**A search over biaxial strain in the (0001) plane for a target maximum zone-centre phonon frequency without LO shift of AlP (NiAs type)**

We determine the biaxial strain in the (0001) plane for which the maximum zone-centre phonon frequency without LO shift of AlP (NiAs type) equals 445 cm⁻¹ within 1 cm⁻¹, and we do so by running LDA calculations in GPAW. The calculations are possible at -0.5, 0, +0.5 and +1 % and at no other setting.

We begin with a run at +0.5 %, which gives 440 cm⁻¹.

The result falls short of the target. To find the direction, we need a second run, and at 0 % it gives 434 cm⁻¹.

A straight line through the last two runs reaches the target at about +0.92 %. The nearest available setting is +1 %, which gives 445 cm⁻¹.

Since the value is within the tolerance, the search ends.

To keep track of the steps, the table below sets out every run in the order in which it happens.

| strain (%) | max. phonon at Γ, no LO shift (cm⁻¹) |
|---|---|
| 0.5 | 440 |
| 0 | 434 |
| 1 | 445 |